Which of 14 crystals of space group P-3m1 that contain indium has a volume per atom of 25.090 Å³, within 0.500 Å³? The volume per atom is calculated for one candidate at a time, with PBE in the unnamed plane-wave code. The table below lists the mean atomic mass of each candidate, which is already known.

| candidate | mean atomic mass (u) |
|---|---|
| In3Bi2 | 152.5 |
| InBSe2 | 70.9 |
| GaIn5P6 | 69.1 |
| In3C2 | 73.7 |
| In2As3 | 90.9 |
| In3Cd3O2 | 89.2 |
| InP | 72.9 |
| In3O2 | 75.3 |
| In2GeO | 79.6 |
| LiIn4 | 93.2 |
| ZnIn2O6 | 43.4 |
| ScIn2Se2 | 86.5 |
| InSi2B3 | 33.9 |
| In2O | 81.9 |

For crystals of space group P-3m1 that contain indium, earlier results suggest that the mean atomic mass and the volume per atom tend to rise together. Candidates with a higher mean atomic mass are therefore expected to have a larger volume per atom. The first candidate is InBSe2, and its volume per atom comes out as 19.705 Å³. The result lies below the target. The next candidate therefore has a higher mean atomic mass: LiIn4, at 93.2 u, which gives 25.291 Å³. This is the crystal that was sought, and no further candidates need to be checked.